Among 10 films with (010) faces that contain silver, we want one whose work function comes to 3.53 eV, within 0.04 eV. Calculations run one candidate at a time with PBE in the unnamed plane-wave code.

Earlier calculations give the mean nearest-neighbour distance of each candidate, listed below.

| candidate | crystal structure | film | mean nearest-neighbour distance (Å) |
|---|---|---|---|
| CoAgSn2(010) | Pmn2_1 | 6.9 Å | 2.6559 |
| Al6CoAg(010) | – | 12 Å, Co at the surface | 2.5981 |
| In3Ag2Au3Pd4(010) | Imm2 | 6.3 Å | 2.8277 |
| Sc2Nb2AgAu(010) | Cm | 4.5 Å | 2.8006 |
| CsYAg8(010) | C2/m | 4.7 Å | 2.9106 |
| Ni2AgAu(010) | C2/m | 8.3 Å | 2.5484 |
| Al6CuAg(010) | – | 12 Å, Cu at the surface | 2.6503 |
| Al3Ag(010) | P2/c | 11.5 Å | 2.7957 |
| Al6NiAg(010) | – | 12 Å, Ni at the surface | 2.6045 |
| Al3Cu4AgPt2(010) | Cm | 8.4 Å | 2.5106 |

Earlier results for films with (010) faces that contain silver show that those with a larger mean nearest-neighbour distance mostly have a smaller work function, which helps choose where to look next.

The search begins with Al6CuAg(010). Its work function is 4.12 eV. The result is too high, so the next mean nearest-neighbour distance should be larger. CsYAg8(010) has 2.9106 Å. It gives 3.52 eV. This is the crystal we were looking for, so the search stops here.